## Search among crystals that contain indium for a given formation energy

Which of 8 crystals that contain indium has a formation energy of -1.2345 eV/atom, within 0.0600 eV/atom? Candidates are calculated one at a time with r2SCAN+D3(BJ)-ATM in the unnamed plane-wave code.

Candidates and their known mean atomic mass:

\begin{tabular}{lrr}
\hline
candidate & structure & mean atomic mass (u) \\
\hline
AlGaIn2Sb3As & Cm & 95.82 \\
GaInAu2O4 & C2/m & 80.31 \\
In3BiTe5Se & Cm & 127.04 \\
Ga3InTe2Se2 & P3m1 & 92.14 \\
GaIn3O6 & R32 & 51.02 \\
In2CuSnO6 & P-6m2 & 50.79 \\
In2Au2SeS3 & C2 & 99.84 \\
InOF & Fddd & 49.94 \\
\hline
\end{tabular}

The choice is guided by earlier results for crystals that contain indium: a higher mean atomic mass there mostly comes with a higher formation energy.

The first candidate is GaIn3O6, with a formation energy of -1.8778 eV/atom. To raise the result, GaInAu2O4 is tried, with a higher mean atomic mass of 80.31 u. It gives -1.2412 eV/atom. The search stops here, since this crystal matches -1.2345 eV/atom.